# Finding a target mean nearest-neighbour distance among crystals of space group R-3m

This search goes through 17 crystals of space group R-3m to find one with a mean nearest-neighbour distance of 2.3423 Å within 0.0600 Å. Candidates are calculated one by one using r2SCAN+D3(BJ) in VASP 6.6.1. Each candidate comes with a known mean atomic mass, listed below.

| candidate | mean atomic mass (u) |
|---|---|
| MgGeP2 | 40 |
| PdPt3S8 | 79 |
| Sn2SeO3 | 61 |
| MgCdS2 | 50 |
| InS | 73 |
| Bi2Te2Se | 150 |
| ScHO2 | 19 |
| TaS2 | 82 |
| ZrHf3S8 | 74 |
| ZnCdC2N4 | 32 |
| Bi2Te2S | 141 |
| Rb2KAu3Sb2 | 131 |
| Bi | 209 |
| ZrNCl | 47 |
| TaSe2 | 113 |
| Mg4SiGe | 33 |
| Bi2Sb2Se3 | 128 |

We can use a trend from earlier results here. For crystals of space group R-3m, those with a higher mean atomic mass mostly also have a larger mean nearest-neighbour distance.

1. First we calculate Bi2Te2Se and get 3.0524 Å.
2. We are above the target. The next crystal, ZrHf3S8, has a lower mean atomic mass (74 u) and gives 2.5370 Å.
3. From a straight line through the last two results, the target should sit at a mean atomic mass of about 45 u. ZrNCl, with 47 u, is the nearest remaining candidate and gives 2.3363 Å.

That matches the target within the tolerance, and the search ends with this crystal.